For VWC (Pmn2_1), we want the strain along [100] under uniaxial stress that gives a density of 11.56 g/cm³ within 0.01 g/cm³. Calculations with PBE in GPAW settle this. Keep in mind that runs can be done only at -1.6, -0.8, 0, +0.8 and +1.6 %.

The search begins with a run at 0 %, which gives 11.60 g/cm³. The current result is too high. We know that stretching a crystal usually lowers its density, so we move to +1.6 %, and the value there is 11.52 g/cm³. A straight line through the two latest results hits the target at about +0.80 %. The closest setting is +0.8 %, with a result of 11.56 g/cm³. This is within the tolerance, so the search ends here.